**Screening of crystals of space group C2/m for a target Debye temperature**

The task is to find, among 10 crystals of space group C2/m, one whose Debye temperature equals 466.80 K within 10.00 K. Each candidate is calculated in turn with SevenNet 0.13.0 at the SevenNet-0 level. The table below lists the candidates together with their volume per atom, as obtained in earlier calculations.

| candidate | volume per atom (Å³) |
|---|---|
| Bi4AsIO4 | 20.6 |
| ZrHf5N6 | 11.8 |
| Ti2CuMo9 | 15.5 |
| MnBiS2Cl | 22.9 |
| Mg4Te2SeS | 23.1 |
| SrZrC4 | 14.3 |
| Hf2TiWC4 | 11.4 |
| Al5NiCu4 | 13.7 |
| AlGa2Cu3O6 | 11.0 |
| Mg3Zn2O5 | 9.9 |

Among crystals of space group C2/m, those with a larger volume per atom have mostly been found to have a lower Debye temperature. The choice is guided accordingly. For Mg3Zn2O5, the first candidate, a Debye temperature of 620.09 K is calculated. Since the result is too high, a larger volume per atom is required. The candidate Ti2CuMo9 (15.5 Å³) gives 255.69 K. By a straight line through the last two points, the target lies near a volume per atom of 12.3 Å³. ZrHf5N6, with 11.8 Å³, comes closest and gives 400.60 K. A straight line through the last two results puts the target at a volume per atom of about 10.1 Å³. Of the remaining candidates, AlGa2Cu3O6 comes nearest (11.0 Å³) and gives 461.25 K. The crystal sought is AlGa2Cu3O6, with a value of 461.25 K.